At which pressure does the mean nearest-neighbour distance of TiNiSn (half-Heusler) reach 2.529 Å, within 0.002 Å? Calculations with PBE in GPAW answer this. We are restricted to runs at 0, 2.5, 5 and 7.5 GPa.

At 0 GPa, the first calculation gives 2.573 Å. It is known that pressure usually brings the atoms closer together. Since the value so far is too high, this points the search toward 5 GPa, and that setting gives 2.542 Å. From a straight line through the two latest points, the target should be near 7.1 GPa. At 7.5 GPa, the nearest possible setting, we get 2.528 Å. This is within the tolerance of the target, so the search ends here.